**Target volume per atom for Si4SnC5 (P3m1), varying the biaxial strain in the (0001) plane**

This search looks for the biaxial strain in the (0001) plane that brings the volume per atom of Si4SnC5 (P3m1) to 10.86 Å³, within 0.04 Å³, using PET-OMat-S in UPET 0.3.1. Runs are possible only at -3.6, -2.4, -1.2 and 0 %.

Run one is at -2.4 % and gives 11.12 Å³. Stretching a crystal usually gives it more volume. With the current value too high, that points to -3.6 %, which gives 10.88 Å³. Close enough to 10.86 Å³, and the search stops here.